# Finding a crystal with a given Young's modulus among crystals of the CsCl type

The goal is a Young's modulus of 111 GPa, within 8 GPa, among 13 crystals of the CsCl type. Each candidate is calculated in turn, using r2SCAN in the unnamed code.

Earlier calculations give the mean nearest-neighbour distance of each candidate, listed below.

| candidate | mean nearest-neighbour distance (Å) |
|---|---|
| YMg | 3.304 |
| ZrCu | 2.825 |
| ScCo | 2.684 |
| RuGe | 2.606 |
| CaLi | 3.468 |
| MoSb | 2.861 |
| TaMo | 2.785 |
| YIn | 3.251 |
| LuAu | 3.035 |
| FeCo | 2.459 |
| YRh | 2.958 |
| TiCo | 2.587 |
| BaSr | 4.290 |

For crystals of the CsCl type, earlier results mostly pair a larger mean nearest-neighbour distance with a lower Young's modulus. Candidates are picked with this in mind.

1. For FeCo, the first candidate, the result is 293 GPa.
2. Above target, so we choose a larger mean nearest-neighbour distance. CaLi (3.468 Å) gives 22 GPa.
3. The linear estimate from the last two results is a mean nearest-neighbour distance of about 3.137 Å. LuAu, with 3.035 Å, is nearest among those left and gives 113 GPa.

With this result, the crystal that was looked for is found after three runs.